Problem: which of 15 crystals of space group Cmmm has a Fermi velocity of 8.0 ×10⁵ m/s, within 0.2 ×10⁵ m/s? The Fermi velocity is calculated for one candidate at a time with PBE in CP2K 2026.2. Structural relaxation was not part of these runs: it had been done before with PBEsol.

For every candidate, the mean atomic mass is known in advance:

| candidate | mean atomic mass (u) |
|---|---|
| CrW | 117.92 |
| NbFe | 74.38 |
| TaMo | 138.45 |
| AgRh | 105.39 |
| NbW3 | 161.11 |
| Fe2NiPt | 91.37 |
| CoCu3 | 62.39 |
| VMo3 | 84.70 |
| FeCo | 57.39 |
| WMo | 139.90 |
| NbW | 138.37 |
| Cu3Ir | 95.71 |
| AgW3 | 164.85 |
| NbWMo2 | 117.16 |
| TiNb | 70.39 |

Since earlier results for crystals of space group Cmmm show that a higher mean atomic mass mostly comes with a higher Fermi velocity, the mean atomic mass serves as a guide.

For NbFe, the first candidate, the result is 5.1 ×10⁵ m/s.

Too low, then. Next is NbW, whose mean atomic mass of 138.37 u is higher, and it yields 7.9 ×10⁵ m/s.

Since this crystal meets the target, the search is complete after two runs.